Which biaxial strain in the (0001) plane gives Y3Sc2AlN6 (P3m1) the mean nearest-neighbour distance we want

Here's the question. At what biaxial strain in the (0001) plane does the mean nearest-neighbour distance of Y3Sc2AlN6 (P3m1) reach 2.290 Å, within 0.002 Å? We answer it with MACE-MPA-0 calculations in MACE. The choices are -3, -2, -1 and 0 %. Those are the only settings we can run.

Start with 0 %. It comes out at 2.301 Å. The last value was too high. We know stretching a crystal usually moves its atoms apart. That tells us the side to search. -2 % is next, and it gives 2.276 Å. Put a straight line through those two points. The target sits at roughly -0.9 %. We run -1 %, the nearest setting, and get 2.289 Å. That is within the tolerance. We stop here.